We had 14 crystals of three elements and wanted one with a minimum direct gap of 4.002 eV, give or take 0.200 eV. Each candidate took its own r2SCAN calculation in the unnamed code, one after the other. We did not relax the structures in these runs. That had been done beforehand with PBE. This was the mean atomic mass we already knew for each candidate:

<table>
<tr><th>candidate</th><th>structure</th><th>mean atomic mass (u)</th></tr>
<tr><td>WMoO6</td><td>Cmmm</td><td>47</td></tr>
<tr><td>Li7TaO6</td><td>R3</td><td>23</td></tr>
<tr><td>Mg2ZnO3</td><td>Immm</td><td>27</td></tr>
<tr><td>CuAg3I4</td><td>P-43m</td><td>112</td></tr>
<tr><td>ZrHfO4</td><td>Pc</td><td>56</td></tr>
<tr><td>Al5InN6</td><td>P31m</td><td>28</td></tr>
<tr><td>Ga3InO6</td><td>R3</td><td>42</td></tr>
<tr><td>CdHgS2</td><td>P3m1</td><td>94</td></tr>
<tr><td>Si7Ge8Sn</td><td>Cm</td><td>56</td></tr>
<tr><td>Cd5Se2S3</td><td>Cm</td><td>82</td></tr>
<tr><td>TaAgO3</td><td>C2/c</td><td>67</td></tr>
<tr><td>OsAsP</td><td>Pmn2_1</td><td>99</td></tr>
<tr><td>LaAgO2</td><td>P6_3/mmc</td><td>70</td></tr>
<tr><td>Sc2Ge2Te5</td><td>Cm</td><td>97</td></tr>
</table>

The choice was guided by earlier results for crystals of three elements, where those with a higher mean atomic mass mostly had a smaller minimum direct gap.

1. We started with WMoO6, which gave 0.515 eV.
2. With the result below the target, we chose Li7TaO6, which had a lower mean atomic mass at 23 u, and got 5.110 eV.
3. Going by a straight line through the two latest results, we wanted a mean atomic mass near 29 u. That pointed to Al5InN6, with 28 u, which gave 3.433 eV.
4. To bring the value up, the next pick had a lower mean atomic mass. It was Mg2ZnO3, whose mean atomic mass was 27 u, and the result was 4.059 eV.

This was the crystal we wanted, so we stopped there.